## Which of the crystals of space group R-3m that contain platinum reaches the wanted net spin moment per atom?

Our aim is a crystal with a net spin moment per atom of 1.086 μB, within 0.030 μB, among 10 crystals of space group R-3m that contain platinum. We calculate candidates one after the other with r2SCAN in VASP. The crystal structures come from an earlier relaxation with PBEsol.

Earlier calculations give the density of states near the Fermi level for each candidate, as the table lists.

```json
[
  {"candidate": "CoPt", "DOS within 0.2 eV of the Fermi level (states/eV per atom)": 0.9},
  {"candidate": "NiPt", "DOS within 0.2 eV of the Fermi level (states/eV per atom)": 0.6},
  {"candidate": "FeNi2Pt", "DOS within 0.2 eV of the Fermi level (states/eV per atom)": 1.0},
  {"candidate": "MnAl2Pt4Ir", "DOS within 0.2 eV of the Fermi level (states/eV per atom)": 0.5},
  {"candidate": "Co2PtRh", "DOS within 0.2 eV of the Fermi level (states/eV per atom)": 1.0},
  {"candidate": "CoCu4Pt", "DOS within 0.2 eV of the Fermi level (states/eV per atom)": 0.4},
  {"candidate": "Hf2FePt3", "DOS within 0.2 eV of the Fermi level (states/eV per atom)": 0.5},
  {"candidate": "CoNi2Pt", "DOS within 0.2 eV of the Fermi level (states/eV per atom)": 1.1},
  {"candidate": "MnGa2Pt4Re", "DOS within 0.2 eV of the Fermi level (states/eV per atom)": 0.5},
  {"candidate": "Fe2NiPt", "DOS within 0.2 eV of the Fermi level (states/eV per atom)": 0.9}
]
```

Among crystals of space group R-3m that contain platinum, a higher density of states near the Fermi level mostly goes with a larger net spin moment per atom, according to earlier results. The search uses this to pick candidates. First we calculate CoCu4Pt and obtain 0.348 μB. Too low. We therefore turn to CoPt, whose density of states near the Fermi level is higher at 0.9 states/eV per atom, and obtain 1.097 μB. With this result the crystal matches 1.086 μB, and the search stops after two runs.